Among 16 crystals of space group Pm that contain nitrogen, we look for one whose band gap equals 1.05 eV within 0.08 eV. GPAW 26.7.0 calculates the band gap at the r2SCAN level for one candidate at a time. We have the mean atomic mass for all candidates in advance, as listed here.

| candidate | mean atomic mass (u) |
|---|---|
| Al2InP2N | 40.8 |
| Si2GeSn3N8 | 42.6 |
| SiGe3Sn2N8 | 42.5 |
| ScIn3N4 | 55.7 |
| YScAlN3 | 33.8 |
| Sc2AlBN4 | 23.0 |
| Ga3InAs2N2 | 62.7 |
| Ta2WMoCN | 111.3 |
| Ga2PN | 46.1 |
| AlIn7N8 | 58.9 |
| Si3Ge2CN8 | 25.3 |
| KNaH4N2 | 11.8 |
| Ti4Nb2C3N3 | 37.9 |
| ZrTiMoN3 | 46.2 |
| Al4SbPN2 | 36.1 |
| Zr2CN | 52.1 |

Earlier results for crystals of space group Pm that contain nitrogen show that a higher mean atomic mass mostly goes with a smaller band gap. This guides the choice of the next candidate.

1. The first candidate is AlIn7N8, with a band gap of 0.34 eV.
2. That is too low, so the next candidate has a lower mean atomic mass: Al2InP2N, at 40.8 u. It gives 0.51 eV.
3. To raise the value, we pick a crystal with a lower mean atomic mass, Si3Ge2CN8 at 25.3 u. It gives 1.88 eV.
4. A linear estimate places the target at about 34.7 u in mean atomic mass, so we run YScAlN3, whose mean atomic mass of 33.8 u is nearest. The result is 1.00 eV.

The target of 1.05 eV is met by YScAlN3 at 1.00 eV. The search takes four runs.